# Among crystals of space group P-43m, a crystal with a given lattice parameter a

Among 10 crystals of space group P-43m, the aim is to find one with a lattice parameter a of 6.678 Å, within 0.030 Å, by calculating the lattice parameter a with r2SCAN+D3(BJ)-ATM in the unnamed code for one candidate after another. The table below lists the mean atomic mass, already known, for each candidate.

```
candidate	mean atomic mass (u)
Hg4TeSe3	145.9
AlIn3P4	61.9
In4SbN3	77.9
In4SbP3	84.2
MgCd3Se4	84.7
NbCu3Se4	74.9
Zn3CdS4	54.6
In4SbAs3	100.7
Mg3ZnTe4	81.1
In4Bi3Sb	151.0
```

The choice is guided by earlier results for crystals of space group P-43m: in these, a higher mean atomic mass mostly comes with a larger lattice parameter a.

The search starts with In4SbP3, which gives 6.046 Å. Next, because the value is too low, comes Hg4TeSe3, whose mean atomic mass of 145.9 u is higher. Its result is 6.256 Å. Too low a result calls for a higher mean atomic mass, and In4Bi3Sb, with 151.0 u, gives 6.676 Å. The crystal thus meets the target within the tolerance, and the search ended.